Our question is this: which shear strain between [001] and [100] brings the mean nearest-neighbour distance of NbW2MoS8 (Pmm2) to 2.419 Å, to within 0.001 Å? To find out, we run calculations with rev-vdW-DF2 in VASP 6.6.1. The available settings are 0, +1.2, +2.4 and +3.6 %, and runs can only be done at these values.

Our first run is at 0 %. It gives 2.422 Å. Here is what we know so far: the first run used the end of the range, and its value is too high. The remaining settings all lie on one side of it. Trying +2.4 % next, we get 2.415 Å. The linear estimate from the last two runs is about +1.0 %. The closest setting we can use is +1.2 %, which gives 2.418 Å. We have hit the target of 2.419 Å closely enough, so no more runs are needed. In total the search took three runs.